### Searching crystals of space group P3m1 that contain nitrogen for a given maximum zone-centre phonon frequency without LO shift

The maximum zone-centre phonon frequency without LO shift is to be 498.55 cm⁻¹, within 10.00 cm⁻¹, for one of 8 crystals of space group P3m1 that contain nitrogen. Candidates are calculated singly with LDA, using CP2K. We begin with the volume per atom of each candidate, known from earlier calculations.

```
candidate  volume per atom (Å³)
In2SbN                     23.1
AlIn2AsN2                  16.7
Al2PN                      14.6
AlGa2N3                    10.9
InSbAsN                    22.1
Ga2PN                      15.3
GaSbN2                     15.5
YAl2N3                     12.4
```

In earlier results for crystals of space group P3m1 that contain nitrogen, the volume per atom and maximum zone-centre phonon frequency without LO shift mostly move in opposite directions, a larger volume per atom going with a lower maximum zone-centre phonon frequency without LO shift. This shapes the choice. The calculation for AlGa2N3, taken first, gives 763.24 cm⁻¹. Too high, so InSbAsN is tried next, with its larger volume per atom of 22.1 Å³. Result: 462.54 cm⁻¹. Below target, so the next candidate has a smaller volume per atom. This is AlIn2AsN2, at 16.7 Å³, giving 612.21 cm⁻¹. Result: no crystal found. On the evidence so far and the rule behind the search, the volume per atom of the crystal sought is expected to lie between 16.7 Å³ and 22.1 Å³. The remaining candidates all fall outside this range. For reference, the closest value was 462.54 cm⁻¹, obtained for InSbAsN.